### IrRu (WC type): the biaxial strain in the (0001) plane required for a prescribed Fermi velocity

For IrRu (WC type), we searched for the biaxial strain in the (0001) plane yielding a Fermi velocity of 5.67 ×10⁵ m/s within 0.02 ×10⁵ m/s, with each run calculated at the RPBE level in Elk 10.4.9. Structural relaxation preceded these calculations and was done with PBEsol. Runs can be carried out only at -3, -2, -1 and 0 %, with no intermediate settings.

At -3 %, the initial run returns 5.95 ×10⁵ m/s. With the first run placed at one end of the range of settings and its result too high, all remaining candidates lie on a single side. Among them, -2 % comes next, and it gives 5.79 ×10⁵ m/s. According to a linear estimate from the last two runs, the target is reached at about -1.2 %. At -1 %, the closest available setting, we find 5.67 ×10⁵ m/s. The value is within the tolerance, which ends the search.

The table below lists all of the runs described above, in the order in which they were carried out.

| strain (%) | mean Fermi velocity (×10⁵ m/s) |
|---|---|
| -3 | 5.95 |
| -2 | 5.79 |
| -1 | 5.67 |